# Search over strain along [1-100] under uniaxial stress for a target transverse strain of La2FeBiO6 (R-3)

Runs with PBEsol in Quantum ESPRESSO 7.5 were carried out on La2FeBiO6 (R-3) to find the strain along [1-100] under uniaxial stress that gives a transverse strain of 0.6 %, within 0.1 %. For this question, results can be obtained at -1.6, -0.8, +0.8 and +1.6 % only.

A first run was made at -0.8 %, giving 0.3 %. With the value so far being too low, the search is moved towards -1.6 %, because a crystal that is stretched in one direction usually shrinks across it. This run gives 0.6 %. The result lies within the tolerance of the target, and no further runs are made. In total, two runs were required.